Screening crystals of space group P3m1 for a target mean nearest-neighbour distance

This example shows how to search 14 crystals of space group P3m1 for a mean nearest-neighbour distance of 1.9897 Å, to within 0.0300 Å, by calculating the mean nearest-neighbour distance of one candidate at a time with MACE-MPA-0+D3(BJ) in MACE. The following table gives the mean atomic mass of each candidate. These values are already known.

| candidate | mean atomic mass (u) |
|---|---|
| SiSeS | 46.37 |
| K3BrCl2 | 44.68 |
| MgSnN2 | 42.76 |
| YScInN3 | 48.45 |
| Mg3Zn5O8 | 32.99 |
| YScIn2N4 | 52.44 |
| ZnCdTe2 | 108.25 |
| ZnHg2SeS2 | 101.61 |
| Al2AsP | 39.96 |
| Sn2SeS3 | 68.76 |
| W4Se3S5 | 94.38 |
| Ag4I3Cl | 105.95 |
| Ga4Te2SeS | 80.64 |
| Mg3Se2S | 43.82 |

Earlier results for crystals of space group P3m1 show that those with a higher mean atomic mass mostly have a larger mean nearest-neighbour distance. We use this to guide our choice.

1. We start with Ag4I3Cl, whose mean nearest-neighbour distance comes out as 2.7820 Å.
2. The result is above the target, so the next candidate should have a lower mean atomic mass. We choose Mg3Zn5O8, with 32.99 u, and get 1.9811 Å.

That falls within the tolerance, so the search among the crystals is complete.